We ask at which biaxial strain in the (0001) plane the volume per atom of Nb5C2N3 (R-3m) reaches 11.39 Å³, within 0.02 Å³, and answer this with calculations using SevenNet-l3i5 in SevenNet. Runs are available at -1.2, 0, +1.2 and +2.4 % and at no other settings.

The first run, at 0 %, gives 11.22 Å³. The value so far is too low. Since stretching a crystal usually gives it more volume, the search moves to +1.2 %, which gives 11.34 Å³. A further step in the same direction, to +2.4 %, follows and gives 11.46 Å³. No available setting meets the target. The target of 11.39 Å³ lies between the results for +1.2 % and +2.4 %, which are neighbours, and +1.2 % comes closest with 11.34 Å³. Linear interpolation between them places the target near +1.7 %.